Our task concerns Cd3Br2Cl2F2 (Fmmm). We look for the strain along [010] under uniaxial stress at which its minimum direct gap is 2.097 eV, within 0.006 eV. The calculations use PBEsol and run in the unnamed code. Keep in mind that only a few settings are available. They are -1, 0, +1 and +2 %.

Let us start with −1 %. The result is 2.177 eV.

The first run sat at one end of the range of settings, and its result came out too high. That leaves settings on one side only. The next run, at +1 %, gives 2.097 eV.

This is within the tolerance. So the search stops here.